For a set of 12 crystals of space group P3m1, the task is to find one with a Debye temperature of 728.85 K, within 10.00 K. Candidates are calculated one by one with PBEsol in the unnamed plane-wave code. Values of volume per atom from earlier calculations are collected for all candidates in the following table.

| candidate | volume per atom (Å³) |
|---|---|
| Hg4TeSe3 | 30.248 |
| ScGa5N6 | 11.834 |
| TiCuAg2 | 15.373 |
| TaNbSi2C4 | 12.150 |
| KTiTlF6 | 15.408 |
| AlNiCu | 11.963 |
| NiRhRu2 | 12.779 |
| WMo7N8 | 9.847 |
| HfTiPC | 13.617 |
| HfNbN | 14.214 |
| Zn5CdTe3Se3 | 26.019 |
| Al3AsPN | 17.537 |

Among crystals of space group P3m1, a larger volume per atom has mostly come with a lower Debye temperature in earlier results. The search used this to decide which candidate to try.

The first candidate is TiCuAg2, and its Debye temperature comes out as 254.06 K. Too low, so a crystal with a smaller volume per atom is tried: WMo7N8, at 9.847 Å³, which gives 726.84 K. The target is met by WMo7N8, with 726.84 K. The search took two runs.